Here we search for the pressure that brings the lattice parameter a of CoPtW2 (Pmm2) to 2.6842 Å within 0.0010 Å, using optB86b-vdW in VASP. The available settings are 0, 2, 4 and 8 GPa, and no others can be used for a run.

Our first calculation is at 0 GPa. It gives 2.7067 Å.
At this point the value is too high. Recall that pressure usually shortens the lattice parameters. Following this, we move to 4 GPa, which gives 2.6954 Å.
A straight line through the last two runs reaches the target at about 8.0 GPa. The nearest setting available is 8 GPa, and it gives 2.6848 Å.
That is within the tolerance, and the search ends here.